Candidates with a given density of states near the Fermi level from crystals of three elements

The target is a density of states near the Fermi level of 0.476 states/eV per atom, with a tolerance of 0.010 states/eV per atom, among 12 crystals of three elements. Each candidate is calculated in turn with r2SCAN in the unnamed code. Before these calculations, the crystal structures had been relaxed with rVV10.

Known values of mean atomic mass for all candidates are listed here.

| candidate | mean atomic mass (u) |
|---|---|
| PtMoTe4 (P-6m2) | 133.6 |
| AlBAs2 (P-3m1) | 46.9 |
| GeSb2S4 (R-3m) | 63.5 |
| PtMoS4 (P-6m2) | 69.9 |
| Hg2SeS (Amm2) | 128.1 |
| NbWTe4 (P-6m2) | 131.2 |
| ScBN2 (C2/m) | 20.9 |
| NbMoSe4 (P-6m2) | 84.1 |
| Al2PN (P-3m1) | 24.7 |
| AlAs2P (P-3m1) | 51.9 |
| IrOsSe4 (P2/m) | 116.4 |
| TaWTe4 (P-6m2) | 145.9 |

Guided by earlier results for crystals of three elements, the search assumes that a higher mean atomic mass mostly means a higher density of states near the Fermi level.

The search begins with NbWTe4, which gives 0.522 states/eV per atom. With the result too high, IrOsSe4 follows, having a lower mean atomic mass of 116.4 u. It gives 0.942 states/eV per atom. The result for IrOsSe4 moved away from the target, against the rule of thumb, so mean atomic mass is not all that counts. The search goes on. Since the value is above the target, a candidate with a lower mean atomic mass is chosen: ScBN2, at 20.9 u. Its result is 0.066 states/eV per atom. By a linear estimate from the last two results, the target corresponds to a mean atomic mass of about 65.6 u. Among those left, GeSb2S4 is nearest with 63.5 u. It gives 0.394 states/eV per atom. The last two results, joined by a straight line, point to a mean atomic mass near 74.1 u. Next is PtMoS4, whose mean atomic mass of 69.9 u is the closest remaining. The result is 0.468 states/eV per atom. PtMoS4 meets the target with 0.468 states/eV per atom, close enough to 0.476 states/eV per atom, after five runs.